Among 9 crystals of space group C2/m, a crystal with a minimum direct gap of 3.599 eV, within 0.100 eV, is sought. Calculations with PBEsol in Quantum ESPRESSO are carried out for one candidate after another.

Listed below, for each candidate, is the formation energy as obtained in earlier calculations.

| candidate | formation energy (eV/atom) |
|---|---|
| LaTaPb2O6 | -2.36 |
| La4GaCuO8 | -2.77 |
| SiGe7 | 0.01 |
| Y2ScAu3O6 | -2.26 |
| Sr2ZrHfO6 | -3.44 |
| ScTaO4 | -3.27 |
| LaTaSn2O6 | -2.34 |
| Sc4GeO8 | -3.12 |
| LaTaGe2O6 | -2.26 |

Among crystals of space group C2/m, a higher formation energy has mostly been found together with a smaller minimum direct gap in earlier results, and the selection was guided accordingly.

For the first candidate, LaTaGe2O6, a value of 2.399 eV is found. Since the value is too low, a candidate with a lower formation energy is chosen. Sc4GeO8 (-3.12 eV/atom) gives 3.573 eV. The target 3.599 eV is thereby met, so this crystal was taken as the one looked for.